## Candidates from crystals that contain sulfur for a given effective electron mass

Target: an effective electron mass of 0.580 mₑ, within 0.020 mₑ, for one of 8 crystals that contain sulfur. Calculations are done one at a time with PBE in SIESTA. The table below gives the band gap of the candidates as found in earlier calculations.

```
candidate     structure  band gap (eV)
Mg2Zn2TeSeS2         P1          1.601
Zn3CdTe3S            Pm          0.891
HfSO              P2_13          2.807
SiGe2SnS8            C2          1.360
Mg2SeS               Cm          2.807
Zn3Cd2HgS6           P1          1.298
ZnBeS2             P3m1          3.165
Na2Be3S4          P-6m2          2.400
```

For crystals that contain sulfur, earlier results link a larger band gap with a larger effective electron mass in most cases. Candidates are picked with this in mind.

Run 1 is Zn3Cd2HgS6. Result: 0.133 mₑ. The result is below target. Next comes HfSO, whose band gap is larger at 2.807 eV, and it gives 0.929 mₑ. A straight line through the last two results puts the target at a band gap of about 2.145 eV. Nearest among those left is Na2Be3S4 (2.400 eV), which gives 0.585 mₑ. Close enough to 0.580 mₑ, so this crystal is the answer. Stopped after three runs.